## Search over share of Te replaced by S for a target lattice parameter b in WMoTe4 (single layer)

At what share of Te replaced by S does the lattice parameter b of WMoTe4 (single layer) come to 5.64 Å, within 0.03 Å? To answer this, we carried out PET-OMAD-S calculations with UPET. Runs could be performed only at 0, 25, 50, 75 and 100 %.

The first run, at 25 %, gives 6.25 Å. This lies above the target. To learn in which direction the value changes, a second run was made at 75 %, giving 5.92 Å.

The last step helped but was not large enough. A run further on, at 100 %, gives 5.64 Å. That result lies within the tolerance, so the search stops after three runs.

Each run mentioned in the text appears in the table below, arranged in the order of calculation.

| share replaced (%) | b (Å) |
|---|---|
| 25 | 6.25 |
| 75 | 5.92 |
| 100 | 5.64 |